At what pressure does the shortest interatomic distance of V2O3 (corundum) reach 1.935 Å, to within 0.002 Å? We answer this with PBEsol calculations in the unnamed plane-wave code. Since calculations could be done at -2, -1, 0, 0.9, 2.1, 4.5, 9, 15, 22.5 and 30 GPa only, the question must be answered among these values.

Starting at 22.5 GPa, we find 1.895 Å. 15 GPa is the next choice: the value is too low, and pressure usually brings the atoms closer together. It yields 1.911 Å. The linear estimate from the last two runs is about 3.75 GPa. The nearest setting we can use is 4.5 GPa, giving 1.936 Å. We have thus reached 1.935 Å within the tolerance, and the search finishes here.